Volume per atom of H4C9N2O (C2/m) as a function of biaxial strain in the (010) plane

Runs in the unnamed plane-wave code with rVV10 are used to find the biaxial strain in the (010) plane at which the volume per atom of H4C9N2O (C2/m) comes to 9.27 Å³, to within 0.03 Å³. Runs are possible only at -2, -1, 0, +1 and +2 %.

Starting at 0 %, the value comes out at 9.59 Å³.
-1 % is tried next because the value so far is too high and stretching a crystal usually gives it more volume. The result is 9.42 Å³.
A straight line through the last two runs reaches the target at about -1.9 %. The nearest available setting, -2 %, gives 9.26 Å³.
The run at -2 % gives 9.26 Å³, which meets the target of 9.27 Å³.